This section looks for the pressure that gives La2Al6AuPt (Cm) a density of 6.734 g/cm³, within 0.010 g/cm³. All runs use PBE in SIESTA 5.4.2. Calculations are available only at 0, 1, 2 and 4 GPa.

At 0 GPa, the first run gives 6.597 g/cm³. A result that is too low calls for a change of setting. The change is chosen because pressure raises the density. 2 GPa is taken next. It yields 6.741 g/cm³. The result matches the target of 6.734 g/cm³ within the tolerance. No further run is needed. Interpolation between the runs puts exactly 6.734 g/cm³ at about 1.90 GPa.